Among 12 crystals that contain arsenic, one with a band gap of 0.818 eV, within 0.070 eV, is wanted. The calculations are done with vdW-DF2 in SIESTA, candidate by candidate. For the structure relaxation, r2SCAN was used, which is not the method behind the values shown here. For every candidate, the mean atomic mass is already known. It is given in the following table.

```
candidate   structure  mean atomic mass (u)
Ga2SbAs           R3m                    84
Al2SbAs           R3m                    63
AlGa2As2P        Imm2                    58
In2SbAs           R3m                   107
Al3InAs2P2         Pm                    51
B2SbAs            R3m                    55
AlGa3As3P        Pmm2                    61
GaIn2SbAs2       Imm2                    95
CuGeAsSe          R3m                    73
Al3GaAs2P2         Pm                    45
Al3BAs2P2          Pm                    38
GaIn2As2P5        R3m                    60
```

We can narrow the search with a trend seen in earlier results for crystals that contain arsenic: those with a higher mean atomic mass mostly have a smaller band gap.

For Al2SbAs, the first candidate, the calculated band gap is 0.587 eV. The value falls short of the target, so we go to a lower mean atomic mass. For B2SbAs (mean atomic mass 55 u), the result is 1.080 eV. Too high. The next choice is AlGa3As3P, with a higher mean atomic mass of 61 u, and it yields 0.855 eV. With a result this close to 0.818 eV, this crystal is the answer, found after three runs.